Goal: find which of 14 crystals that contain scandium has a transverse speed of sound of 4.61 km/s, within 0.10 km/s. Candidates are calculated one at a time with MACE-MPA-0 in MACE 0.3.16. Known volume per atom of the candidates, from earlier calculations:

| candidate | volume per atom (Å³) |
|---|---|
| ScNbO2 (R-3m) | 11.3 |
| Sc5InN6 (P2/m) | 11.7 |
| La2ScGaO6 (P4/mmm) | 12.7 |
| ScAl3N4 (Pm-3m) | 9.5 |
| Sc3AlIn3N7 (Cm) | 11.7 |
| ScAl2InO6 (P-3m1) | 10.9 |
| ScZrAgHg5 (Amm2) | 21.6 |
| YScAl2N4 (Pm) | 13.1 |
| La2ScGaO6 (Fm-3m) | 12.7 |
| Sc5Al3N8 (P-6m2) | 12.2 |
| Sc2AlGa3P6 (P31m) | 22.8 |
| ScGaCu2O4 (P-31m) | 12.3 |
| Sc8GaInN10 (P-1) | 11.4 |
| ScFeBi2O6 (R3) | 13.7 |

Among crystals that contain scandium, a larger volume per atom has mostly gone with a lower transverse speed of sound in earlier results, and the choice follows this.

The first candidate is Sc8GaInN10, with a transverse speed of sound of 5.11 km/s.

Above target. The next candidate, YScAl2N4, has a larger volume per atom of 13.1 Å³ and gives 3.93 km/s.

Linear estimate from the last two results: volume per atom about 12.1 Å³. Nearest remaining: Sc5Al3N8, with 12.2 Å³, giving 4.58 km/s.

The target of 4.61 km/s is met, and the search ends with this crystal.